Among 11 crystals that contain aluminium, we look for one whose minimum direct gap is 2.04 eV, give or take 0.20 eV, using HSE06 in VASP to calculate one candidate after another. The structures themselves come from an earlier relaxation with r2SCAN.

The following table lists the known mean atomic mass of each candidate.

```
candidate	mean atomic mass (u)
Al2Ga3P5 (R3m)	41.80
CaZrAl2O6 (R32)	28.13
AlInCu2O4 (P-3m1)	41.61
LaAlO3 (cubic perovskite)	42.78
ScZn4AlO7 (P6_3/mmc)	34.27
AlN (rock salt)	20.49
AlIn2As3 (P3m1)	80.23
LaTiAlPbO6 (P4_2/mmc)	51.70
ScAlBi2O6 (P4/mmm)	58.59
Al2Ru (Fddd)	51.68
AlIn2As2P (I-4m2)	72.91
```

Within crystals that contain aluminium, earlier results link a higher mean atomic mass to a smaller minimum direct gap in most cases. That link steers the choice. We begin with AlN. Its minimum direct gap comes out as 7.34 eV. The result lies above the target. We move to a crystal with a higher mean atomic mass, AlIn2As3 (80.23 u), and get 0.99 eV. A straight line through the last two results puts the target at a mean atomic mass of about 70.35 u. Of the crystals left, AlIn2As2P comes nearest, at 72.91 u, and gives 1.46 eV. The last two results, taken along a straight line, suggest a mean atomic mass of about 63.88 u. Among the remaining candidates, ScAlBi2O6 with 58.59 u lies closest. Its result is 2.17 eV. This is the crystal the search was looking for, found after four runs.